## Among crystals of space group P-4m2, a crystal with the wanted volume per atom

The task is to find, among 11 crystals of space group P-4m2, a crystal whose volume per atom lies within 0.9 Å³ of 8.8 Å³. Candidates are calculated one after the other with PET-MAD-S 1.6 in UPET 0.3.1.

The table below gives the known mean atomic mass of each candidate.

\begin{tabular}{lr}
\hline
candidate & mean atomic mass (u) \\
\hline
BSbN2 & 40.15 \\
LuNbN2F2 & 55.65 \\
SiSn3 & 96.05 \\
RbK3Bi8 & 156.22 \\
Ni2HN & 33.10 \\
Al2SbP & 51.67 \\
Ga6AsP5 & 54.01 \\
AlGa3Sb4 & 90.40 \\
SiGe2C & 46.34 \\
SiC3 & 16.03 \\
HfSiO4 & 45.10 \\
\hline
\end{tabular}

The search is guided by earlier results for crystals of space group P-4m2, in which those with a higher mean atomic mass mostly also have a larger volume per atom. SiGe2C is calculated first. Its volume per atom is 16.3 Å³. The result is too high. Turning to a lower mean atomic mass, the next candidate is SiC3 (16.03 u), which gives 8.0 Å³. The crystal therefore meets the condition, and no further candidates need to be checked.